Calculations with PBEsol in VASP 6.6.1 were used to find the biaxial strain in the (001) plane at which Ni2SiGe (P2_1/m) attains a volume per atom of 12.71 Å³, within 0.02 Å³. Runs are restricted to the settings -2, -1, 0, +1 and +2 %.

The calculation at 0 %, the first of the series, gave 12.48 Å³.
Because stretching a crystal usually gives it more volume, a value that is too low indicates on which side the next setting should lie. Accordingly, +1 % was tried, with a result of 12.60 Å³.
According to a straight line through the two latest results, the target lies at about +1.9 %. At +2 %, the nearest possible setting, 12.71 Å³ was obtained.
This result is within the tolerance, so the search was concluded.